Finding a chosen mean nearest-neighbour distance in one of the crystals of the CsCl type

Goal: find among 11 crystals of the CsCl type one with a mean nearest-neighbour distance of 3.5234 Å within 0.0300 Å. Candidates are calculated one after another using LDA in GPAW 26.7.0. Candidates and their known mean atomic mass:

```
candidate	mean atomic mass (u)
VRu	76.0
YHg	144.7
InSb	118.3
MnSi	41.5
YAg	98.4
ScNi	51.8
YCu	76.2
YZn	77.1
YCd	100.7
TlBr	142.1
TlI	165.6
```

Guide for this search: among crystals of the CsCl type, those with a higher mean atomic mass mostly have a larger mean nearest-neighbour distance. This comes from earlier results.

1. The search starts with YZn, which gives 3.0060 Å.
2. Too low. So the next pick has a higher mean atomic mass. TlBr, with 142.1 u, gives 3.3201 Å.
3. The result is below the target. TlI has a higher mean atomic mass (165.6 u) and is tried next. It gives 3.5149 Å.

This crystal fits. The search is complete after three runs.